For Y2Si2O7 (C2/m), the share of Y replaced by Sc giving a lattice parameter a of 6.884 Å, within 0.004 Å, was sought. The runs used PET-OMat-S in UPET 0.3.1. Runs were available for 0, 10, 16.67 and 25 %, and only for these.

At 0 %, the starting point, the result was 6.918 Å.

The value from the first run was too high. That run had used an extreme setting, so all remaining settings lay on one side of it, and 10 % came next, giving 6.884 Å.

The search ended here, since the result was within the tolerance.